# Screening crystals of space group I4_1/amd by mean nearest-neighbour distance

Our aim was to identify, among 12 crystals of space group I4_1/amd, a crystal with a mean nearest-neighbour distance of 1.673 Å to within 0.040 Å. Each candidate's mean nearest-neighbour distance was calculated in turn with SevenNet-0 in SevenNet.

For each candidate we already had the mean atomic mass, as shown in the following table.

| candidate | mean atomic mass (u) |
|---|---|
| Li2AgSn2 | 71.83 |
| GdVO4 | 45.36 |
| TiSe2 | 68.60 |
| TiO2 | 26.62 |
| MnCdSe2 | 81.32 |
| TiS2 | 37.33 |
| ZnCdF4 | 42.30 |
| Ti2N | 36.58 |
| ScPO4 | 23.32 |
| TaBO4 | 42.63 |
| HfO2 | 70.16 |
| NdAgO2 | 71.03 |

For crystals of space group I4_1/amd, previous results indicate that the mean nearest-neighbour distance tends to be larger where the mean atomic mass is higher, and the choice of the next candidate followed this trend.

Our starting point was TiO2, for which the calculation gave 1.952 Å.

This is too high, so we turned next to a crystal with a lower mean atomic mass, namely ScPO4, whose mean atomic mass is 23.32 u. It gave 1.657 Å.

With this result the sought crystal had been found, and no further candidates were examined.